Search for SnPb2TeSe2 (I4mm): at what strain along [100] under uniaxial stress is the volume per atom equal to 29.431 Å³, within 0.020 Å³? Each run is a PBEsol calculation in VASP. Runs are available only at -2.25, -1.5, -0.75 and 0 %.

At 0 %, the first run gives 29.540 Å³.
So far the value is too high. The search moves to -0.75 % because stretching a crystal usually gives it more volume. Result: 29.464 Å³.
Right direction, but not far enough. So the next run is at -1.5 %. Result: 29.387 Å³.
No available setting hits 29.431 Å³. Between -1.5 % and -0.75 % the result crosses the target, but both ends fall outside the tolerance. Nearest: -0.75 %, 29.464 Å³. Straight-line estimate: about -1.07 %.